At which pressure does the density of Sc3In2N5 (R-3m) come to 5.95 g/cm³, within a tolerance of 0.01 g/cm³? This is established through calculations with PET-OMat-S using UPET 0.3.1. Only the settings 0, 2, 4 and 8 GPa are accessible to calculation.

The search begins at 8 GPa, where the result is 6.20 g/cm³. It is known that pressure raises the density. As the value at this stage is too high, the search proceeds to 4 GPa, which gives 6.08 g/cm³. A straight line through the last two runs reaches the target at about -0.3 GPa. The nearest available setting is 0 GPa, which gives 5.95 g/cm³. This value lies within the tolerance, and the search concludes.